Finding the pressure that gives NbN (WC type) a target Drude plasma energy

We look for the pressure at which NbN (WC type) has a Drude plasma energy of 1.651 eV, within 0.007 eV, using AM05 calculations in VASP. Calculations are available only at the following settings: 0, 3, 6, 9 and 12 GPa.

Starting at 9 GPa, the run gives 1.765 eV. The value is above the target, but the direction is not yet known, so we try 6 GPa. This gives 1.730 eV. From the last two runs, a linear estimate gives about −0.8 GPa. The closest available setting, 0 GPa, yields 1.652 eV. This lies within the tolerance of the target, so the search ends after three runs.